This section searches 12 crystals of three elements for one whose density equals 3.8 g/cm³, allowing a deviation of 0.2 g/cm³. Each candidate is calculated separately in VASP with r2SCAN+rVV10.

Values of the mean atomic mass, available beforehand for every candidate, are collected in the table below.

| candidate | structure | mean atomic mass (u) |
|---|---|---|
| HfIN | R-3m | 106.47 |
| Cd5TeSe4 | I-4m2 | 100.55 |
| KCoF3 | cubic perovskite | 31.01 |
| BiSbTe3 | R3m | 142.71 |
| Al4Sb3P | P-43m | 63.02 |
| GaAlSb2 | P-4m2 | 85.06 |
| As4Te3S3 | Cm | 77.87 |
| GaInSe2 | P6_3mc | 85.62 |
| In4GeTe7 | P-3m1 | 118.76 |
| MoSnSe4 | P2/m | 88.42 |
| Al3GaIr4 | Im-3m | 114.94 |
| TiSiGe | P2 | 49.53 |

Earlier results for crystals of three elements show that those with a higher mean atomic mass mostly also have a higher density. This tendency guides the choice of candidates here.

The first candidate is HfIN, with a density of 8.6 g/cm³. The result is above the target, which points to a crystal with a lower mean atomic mass. For TiSiGe, with a mean atomic mass of 49.53 u, the value obtained is 5.5 g/cm³. Since the result exceeds the target, the next candidate is chosen with a lower mean atomic mass. This is KCoF3, with a mean atomic mass of 31.01 u, and its calculation yields 4.0 g/cm³. With this result, the crystal sought has been found, the target of 3.8 g/cm³ having been met after three runs.